TaNbAsP (Imm2): adjusting biaxial strain in the (010) plane to reach a required mean nearest-neighbour distance

In this example, runs with optB86b-vdW in VASP 6.6.1 are made at different settings of biaxial strain in the (010) plane until the mean nearest-neighbour distance of TaNbAsP (Imm2) lies within 0.002 Å of 2.526 Å. The admissible settings are -3.6, -2.4, -1.2 and 0 %, and no values between them are computed.

At 0 %, the starting point, the result is 2.558 Å. Result so far: too high. Physical basis for the next step: stretching a crystal usually moves its atoms apart. Next setting: −1.2 %, giving 2.546 Å. From a linear estimate based on the last two runs, the target should be reached at roughly −3.2 %. The nearest available setting is −3.6 %, so the next run is made there. It gives 2.525 Å. This meets the target of 2.526 Å within the tolerance. The search is complete.

In order of execution, the runs described above are as follows.

| strain (%) | mean nearest-neighbour distance (Å) |
|---|---|
| 0 | 2.558 |
| −1.2 | 2.546 |
| −3.6 | 2.525 |